Task: find the shear strain between [001] and [010] at which the mean nearest-neighbour distance of In3Ag5Sb4 (Pmm2) reaches 2.944 Å within 0.001 Å, using PBEsol calculations in VASP 6.6.1. Runs are possible only at 0, +1.8, +3.6 and +5.4 %.

The run at +5.4 % comes out at 2.925 Å.

With the extreme setting the value is too low, which leaves settings on one side only. +3.6 % comes next and gives 2.929 Å.

The trend is right but too small, so +1.8 % follows and gives 2.936 Å.

A straight line through the last two runs reaches the target near -0.3 %. The nearest available setting, 0 %, gives 2.944 Å.

The result is close enough to 2.944 Å, so the search is complete after four runs.